## Tuning the density of ZnCdTe2 (R3m) by pressure

I wanted to know at which pressure the density of ZnCdTe2 (R3m) reaches 5.494 g/cm³, within 0.010 g/cm³. I answered this with calculations using PET-OMat-S in UPET. My runs can be set up at 0, 0.5, 1 and 2 GPa and nowhere else.

The first run, at 0 GPa, gives 5.465 g/cm³. So far the value is too low. Since pressure raises the density, I moved to 0.5 GPa, which gives 5.537 g/cm³. The target of 5.494 g/cm³ lies between the results for 0 GPa and 0.5 GPa, two neighbouring settings, but neither result is within the tolerance. The closer of the two is 0 GPa, with 5.465 g/cm³. A straight line between the two results reaches 5.494 g/cm³ at about 0.20 GPa.